We sought, among 14 crystals that contain niobium, one with a formation energy of −3.26 eV/atom, within 0.10 eV/atom. The formation energy was calculated for one candidate at a time, using PBEsol in Quantum ESPRESSO.

Values of the mean nearest-neighbour distance from earlier calculations are available for all candidates and are collected in the table below.

| candidate | mean nearest-neighbour distance (Å) |
|---|---|
| TiNbC2 (R-3m) | 2.1780 |
| KNbO3 (R-3) | 2.0552 |
| CsCaHfNbO6 (F-43m) | 2.1848 |
| Ba3Nb2O8 (R-3m) | 2.0254 |
| TiNb2VSe8 (C2/m) | 2.5035 |
| TiNbCN (P4/mmm) | 2.1676 |
| Nb5VN6 (P-6) | 2.0603 |
| TaNbCN (R3m) | 2.1776 |
| Nb4NiSn (P4/mcc) | 2.5850 |
| YScNb2O8 (P2) | 1.9504 |
| NbAlCo2 (P4/mmm) | 2.4944 |
| NbRuSi (half-Heusler) | 2.5355 |
| KLiNb2O6 (R3) | 1.9792 |
| Cs2NbSbO6 (P4/mmm) | 2.2136 |

For crystals that contain niobium, earlier results indicate that the formation energy is mostly higher where the mean nearest-neighbour distance is larger. This served as a guide in the search.

1. With Nb4NiSn as the first candidate, the formation energy is −0.05 eV/atom.
2. With the value above the target, we turned to YScNb2O8, whose mean nearest-neighbour distance is smaller at 1.9504 Å, giving −3.20 eV/atom.

No other candidates were needed, because this crystal meets the target of −3.26 eV/atom within the tolerance.